For MnCo2Si (Heusler), the biaxial strain in the (111) plane is sought at which the in-plane stress comes to -5.20 GPa (within 0.90 GPa). Calculations with PET-OMat-S in UPET were used for this. Only a fixed set of settings can be used for the runs, namely -2, -1, +1 and +2 %.

At +2 %, a value of 8.17 GPa is obtained.

The value so far is too high. Since more stretching needs more tensile stress, the next run uses -1 %, which gives -4.76 GPa.

The target is reached at -1 %, where -4.76 GPa is obtained. This took two runs.